### Tuning the volume per atom of CdGeP2 (I-42d) by share of P replaced by As

For CdGeP2 (I-42d), the question is which share of P replaced by As gives a volume per atom of 23.36 Å³, with a tolerance of 0.10 Å³. The runs use HISS in the unnamed plane-wave code. Calculations are available only at 0, 25, 50, 75 and 100 %.

Starting at 100 %, the result is 24.82 Å³. The search began at the end of the range of settings, where the result came out too high. This leaves settings on one side only. With 75 % the calculation gives 24.10 Å³.

The last two runs, joined by a straight line, point to about 49 %. The nearest setting on offer is 50 %. It gives 23.41 Å³. This meets the target of 23.36 Å³ within the tolerance, which ends the search.